### Biaxial strain in the (0001) plane required for a target mean nearest-neighbour distance of GeSb2Te4 (R-3m)

Target: a mean nearest-neighbour distance of 3.0649 Å for GeSb2Te4 (R-3m), within 0.0020 Å, set by biaxial strain in the (0001) plane. Runs use PBEsol in CP2K 2026.2. Settings other than 0, +1.5, +3 and +4.5 % are not available.

A first run at 0 % yields 3.0389 Å.

With the value too low and given that stretching a crystal usually moves its atoms apart, the next run uses +1.5 %. It gives 3.0526 Å.

A linear estimate from the last two runs puts the target near +2.8 %. The closest setting available is +3 %, which gives 3.0651 Å.

The target 3.0649 Å is met within the tolerance, which ends the search after three runs.